To find out at which biaxial strain in the (001) plane the strain normal to the plane of ScInSi2O7 (C2) equals 1.133 % within 0.200 %, a series of PBEsol runs was made in VASP. Keep in mind that results exist only at -2, -1, +1 and +2 %.

Starting at +2 %, we get -2.157 %.

The value so far is too low. Since a crystal that is stretched in a plane usually gets thinner across it, the next setting to try is +1 %, which gives -1.080 %.

From the last two runs, a linear estimate gives roughly -1.1 %. The next run is at -1 %, the nearest available, and gives 1.087 %.

This lands within the tolerance around the target of 1.133 %, so no further runs are needed.